Aim: find the pressure at which PbSe (rock salt) has a lattice parameter a of 5.97 Å, within 0.01 Å. The runs use PBEsol in VASP 6.6.1. We can run at 0, 2, 4 and 6 GPa and at no other settings.

At 0 GPa the calculation returns 6.10 Å. 2 GPa was chosen next because pressure usually shortens the lattice parameters and the last value was too high. It comes out at 6.03 Å. On a straight line through the last two results, the target would lie at about 3.7 GPa. The nearest setting to hand is 4 GPa. It gives 5.97 Å. Inside the tolerance, so no further runs are needed. Three runs in all.